A search among crystals that contain lanthanum for a prescribed formation energy

Which of 9 crystals that contain lanthanum has a formation energy of −1.2059 eV/atom, within 0.0800 eV/atom? The candidates are calculated one by one with mBEEF in VASP.

The table below gives, for each candidate, the mean nearest-neighbour distance from earlier calculations.

| candidate | structure | mean nearest-neighbour distance (Å) |
|---|---|---|
| La3ScO | Pm-3m | 2.76 |
| La3InO | Pm-3m | 2.74 |
| La3YO | Pm-3m | 2.80 |
| LaLu2YO6 | P4/mmm | 2.27 |
| LaYSc2O6 | P4/mmm | 2.18 |
| LaYSe3 | Pnma | 2.86 |
| La3GaO | Pm-3m | 2.70 |
| LaGaO3 | cubic perovskite | 2.10 |
| LaInSe3 | Pnma | 2.76 |

Earlier results for crystals that contain lanthanum show that those with a larger mean nearest-neighbour distance mostly have a higher formation energy. This guides the choice of candidates.

The first candidate is LaGaO3, whose formation energy comes out as −2.8978 eV/atom.

As the value falls short of the target, the next candidate is chosen with a larger mean nearest-neighbour distance. This is La3GaO (2.70 Å), which yields −1.4931 eV/atom.

A straight line through the last two results puts the target at a mean nearest-neighbour distance of about 2.82 Å. La3YO comes nearest among those left, at 2.80 Å. It gives −1.2368 eV/atom.

This crystal is the one looked for, and no further candidates need to be examined.